The question here is at which strain along [0001] under uniaxial stress the transverse strain of TiNi9Mo2 (R3m) reaches -0.13 %, within 0.03 %. I answer it with calculations using PBEsol in Quantum ESPRESSO 7.5. The setup allows runs at -1, -0.5, +0.5 and +1 %, with no settings in between or beyond these.

The first run, at -1 %, gives 0.27 %. The value so far is too high. Since a crystal that is stretched in one direction usually shrinks across it, the next run moves to +0.5 %, which gives -0.12 %. The result is within the tolerance, so no further runs are needed. The search took two runs in total.